# Worked example: a target minimum direct gap among crystals that contain sulfur

Among 8 crystals that contain sulfur, we seek a minimum direct gap of 2.303 eV, within 0.060 eV. Each trial is one PBE+D3 calculation in VASP. A separate method, PBEsol, was used to relax the structures first. Known beforehand is the mean atomic mass of every candidate:

```
candidate       mean atomic mass (u)
Zn5CdS6 (P3m1)                    53
CuAgS (Cmcm)                      68
Mg4Se3S (Cm)                      46
AlInS3 (R3c)                      48
Cd4Se3S (Cm)                      90
ZnS (wurtzite)                    49
SnS2 (Fd-3m)                      61
NaBiS2 (R-3m)                     74
```

Earlier results for crystals that contain sulfur show mean atomic mass and minimum direct gap mostly moving in opposite directions: a higher mean atomic mass, a smaller minimum direct gap. The next candidate is chosen accordingly. Candidate 1 is Zn5CdS6, which gives 1.745 eV. Too low, so the next pick has a lower mean atomic mass: Mg4Se3S, 46 u, giving 2.776 eV. By a straight line through the last two points, the target needs a mean atomic mass near 49 u. ZnS, with 49 u, is closest among the rest and yields 2.313 eV. Its value matches 2.303 eV within the tolerance, so this is the crystal looked for.